## Selection of crystals that contain oxygen by volume per atom

Among 11 crystals that contain oxygen, one is sought whose volume per atom equals 11.6 Å³, to within 0.3 Å³. Candidates are calculated one after another with SG4, using VASP 6.6.1.

Each candidate's mean atomic mass has been determined previously and is shown below.

| candidate | structure | mean atomic mass (u) |
|---|---|---|
| Ba2GaIn3O8 | P3 | 58 |
| MgGa2O4 | spinel | 33 |
| SnO2 | P6_222 | 50 |
| CoPdO2 | R-3m | 49 |
| SrGeO3 | cubic perovskite | 42 |
| CoCuO2 | R-3m | 39 |
| YBiSeO2 | Cmcm | 82 |
| MgAlGaO4 | Imma | 26 |
| SiO2 | I-42d | 20 |
| TeO3 | R-3c | 44 |
| CdCu2SiO4 | Pmn2_1 | 41 |

The choice of candidates rests on earlier findings for crystals that contain oxygen, according to which their mean atomic masses and volumes per atom mostly increase together.

1. For MgGa2O4, the first candidate, the volume per atom is found to be 10.4 Å³.
2. Since the value falls short of the target, the search turns to a crystal with a higher mean atomic mass, namely CoCuO2 (39 u). The result is 9.7 Å³.
3. For CoCuO2, the result moved away from the target in spite of the rule of thumb. Evidently the mean atomic mass is not all that matters, and further candidates are considered. As the result is too low, TeO3 is chosen next, its mean atomic mass of 44 u being higher. It produces 11.7 Å³.

The value lies within the tolerance of the target, and the crystal sought has been identified after three runs.